**A crystal with the wanted band gap among crystals that contain gallium**

We go through 10 crystals that contain gallium one at a time, computing the band gap with PBE+D3(BJ) in VASP, until one lands within 0.10 eV of 1.74 eV. Before these calculations, another method, PBE, relaxes the crystal structures.

The table below gives the mean atomic mass, known in advance, for each candidate.

```json
[
  {"candidate": "Al2Ga2As3N", "structure": "R3m", "mean atomic mass (u)": 54.02},
  {"candidate": "InGaZnO4", "structure": "R3m", "mean atomic mass (u)": 44.85},
  {"candidate": "Al2GaInO6", "structure": "R3", "mean atomic mass (u)": 33.45},
  {"candidate": "AlGaIn2As4", "structure": "P3m1", "mean atomic mass (u)": 78.25},
  {"candidate": "AlGa2P3", "structure": "Imm2", "mean atomic mass (u)": 43.23},
  {"candidate": "AlGaSiO5", "structure": "Pc", "mean atomic mass (u)": 25.60},
  {"candidate": "Ga2SbAs", "structure": "R3m", "mean atomic mass (u)": 84.03},
  {"candidate": "Ga3As2P", "structure": "P3m1", "mean atomic mass (u)": 65.00},
  {"candidate": "Cs2GaAgCl6", "structure": "P-3m1", "mean atomic mass (u)": 65.61},
  {"candidate": "AlGaO3", "structure": "R-3c", "mean atomic mass (u)": 28.94}
]
```

The choice follows a trend from earlier results: in crystals that contain gallium, the mean atomic mass and band gap mostly move in opposite directions, so a higher mean atomic mass points to a smaller band gap.

1. Al2GaInO6 goes first, with a band gap of 2.90 eV.
2. Above target, so a higher mean atomic mass is next: Al2Ga2As3N (54.02 u) gives 0.00 eV.
3. The linear estimate from the last two results points to a mean atomic mass near 41.68 u. The closest remaining candidate is AlGa2P3, at 43.23 u. Result: 1.68 eV.

That settles it. This crystal is the one sought, found after three runs.